Among 8 crystals that contain tin, which one comes to an effective electron mass of 0.25 mₑ, within 0.01 mₑ? To find out, LDA calculations are run in Quantum ESPRESSO, one crystal at a time. Before these calculations, the structures had been relaxed with rev-vdW-DF2. Here are the band gaps of all candidates, taken from earlier calculations.

\begin{tabular}{lrr}
\hline
candidate & structure & band gap (eV) \\
\hline
CdSn3O4 & Cm & 0.822 \\
GeSnS2 & Pmc2\_1 & 0.865 \\
SnPb2I6 & P3m1 & 1.829 \\
Ge3SnS4 & Pm & 0.875 \\
GeSnSe2 & Pmc2\_1 & 0.533 \\
Sn4AsClF4 & Cm & 0.432 \\
GeSnO2 & Pmc2\_1 & 0.672 \\
MgSnS2 & P4mm & 0.594 \\
\hline
\end{tabular}

To choose among the candidates, we use what earlier results show for crystals that contain tin: a larger band gap mostly comes with a smaller effective electron mass.

1. First calculated: GeSnO2, giving 0.41 mₑ.
2. Since the value lies above the target, we take Ge3SnS4, whose band gap is larger at 0.875 eV. Its result is 0.24 mₑ.

Since this lies within the tolerance, the search ends with this crystal.